## SrS (rock salt): which pressure gave the band gap we were after

The question was at which pressure the band gap of SrS (rock salt) would reach 2.042 eV, within 0.020 eV, and we answered it with PBEsol calculations in VASP. Only the settings 0, 2, 4, 6 and 8 GPa are admissible for the calculations.

We started at 2 GPa and got 2.194 eV. The value was above the target, but a single point did not show the direction, so we tried 4 GPa next and got 2.113 eV. The linear estimate from the last two runs put the target at about 5.8 GPa, so we went to 6 GPa, the nearest available setting. That gave 2.037 eV. That fell inside the tolerance, and we were done after three runs.

For reference, this is every run we made, listed in the order we made them.

```
pressure (GPa)	band gap (eV)
2	2.194
4	2.113
6	2.037
```